We seek the share of Si replaced by As at which Ti3TaSi4 (Pmmm) has a lattice parameter c of 7.44 Å, to within 0.01 Å, and determine it with PBE calculations in VASP 6.6.1. Calculations are available only at the following settings: 0, 6.25, 12.5 and 25 %.

At 6.25 %, the starting point, the result is 7.51 Å. This is too high, and a single run does not tell us in which direction to move, so a second run is made at 0 %. It gives 7.57 Å. A straight line through the last two runs reaches the target at about 13.5 %. The nearest setting available is 12.5 %, which gives 7.48 Å. Continuing in the same direction to 25 %, since the last step fell short, we find 7.44 Å. The result meets the target of 7.44 Å within the tolerance, which ends the search after four runs.

For reference, the runs are gathered below in the sequence in which they were performed.

| share replaced (%) | c (Å) |
|---|---|
| 6.25 | 7.51 |
| 0 | 7.57 |
| 12.5 | 7.48 |
| 25 | 7.44 |